Out of 9 crystals that contain cadmium, we look for a crystal whose longitudinal speed of sound comes to 4.1 km/s, allowing 0.1 km/s. Its longitudinal speed of sound is computed candidate by candidate with Stillinger-Weber in LAMMPS. The table below lists, for each candidate, the mean nearest-neighbour distance obtained in earlier calculations.

```
candidate      structure  mean nearest-neighbour distance (Å)
ZnCd5Se4S2          P3m1                                2.534
Cd3HgTeS3             Cm                                2.563
Cd12TeSe2S9         P31m                                2.541
Zn3CdHgSe5          Imm2                                2.499
Zn2Cd3HgTe6           Cm                                2.708
Zn5CdSe2S4          P3m1                                2.376
ZnCd2HgTe4          P3m1                                2.734
Zn2Cd3HgTe6           P1                                2.701
Zn4Cd6Te3SeS6         P1                                2.478
```

For crystals that contain cadmium, earlier results suggest that the mean nearest-neighbour distance and the longitudinal speed of sound tend to move in opposite directions: a larger mean nearest-neighbour distance mostly comes with a lower longitudinal speed of sound. This guides the choice of candidates.

We start with Cd12TeSe2S9, for which the calculation gives 4.6 km/s.

Being above the target, the result points toward a larger mean nearest-neighbour distance, so we calculate Zn2Cd3HgTe6 (P1) (2.701 Å) and find 3.4 km/s.

Since the value lies below the target, we turn to a crystal with a smaller mean nearest-neighbour distance, namely Cd3HgTeS3 with 2.563 Å, and obtain 4.1 km/s.

With that, the search is over, since this crystal matches the target within the tolerance after three runs.